Which of the crystals of space group Cm has the effective electron mass I am after

I am searching 12 crystals of space group Cm for an effective electron mass of 0.195 mₑ, within 0.020 mₑ, calculating one candidate at a time with r2SCAN in GPAW. From earlier calculations I already have the band gap of each candidate:

| candidate | band gap (eV) |
|---|---|
| ZnHgSnTe3 | 0.9 |
| MnCdTe2 | 1.7 |
| AlGa2SbAs2 | 1.1 |
| Al2Ga2InSb5 | 0.9 |
| Cd6SeS5 | 1.4 |
| Zn3HgTe2Se2 | 0.8 |
| MnCdSe2 | 1.4 |
| InB5N6 | 0.9 |
| LaLu5Sc2O12 | 4.3 |
| Al3InN4 | 2.8 |
| Cd6TeSe4S | 0.8 |
| GeSnC2 | 2.2 |

Previous results for crystals of space group Cm link a larger band gap with a larger effective electron mass in most cases, and I choose the next candidate with that in mind.

Starting with Al3InN4, I get an effective electron mass of 0.258 mₑ.

To bring the value down I chose GeSnC2, whose band gap of 2.2 eV is smaller. Its result is 0.185 mₑ.

This is within tolerance, so the search ends here after two runs.